Setting the mean nearest-neighbour distance of HfO2 (P4_2/nmc) by varying the biaxial strain in the (001) plane

Which biaxial strain in the (001) plane gives HfO2 (P4_2/nmc) a mean nearest-neighbour distance of 2.054 Å, within 0.001 Å? We address this with LDA calculations in VASP. Calculations are available only at 0, +0.75, +1.5 and +2.25 %.

Our first run uses +2.25 % and returns 2.072 Å.

The current result is too high. It is known that stretching a crystal usually moves its atoms apart. This points to +0.75 %, which yields 2.058 Å.

Fitting a straight line to the last two points gives roughly +0.32 %. The nearest setting we can use is 0 %. It returns 2.051 Å.

The closest result, 2.051 Å, comes from 0 %. It still lies outside the tolerance. The target of 2.054 Å lies between the results of the neighbouring settings 0 % and +0.75 %. A linear interpolation between them gives about +0.32 %. No setting therefore satisfies the target.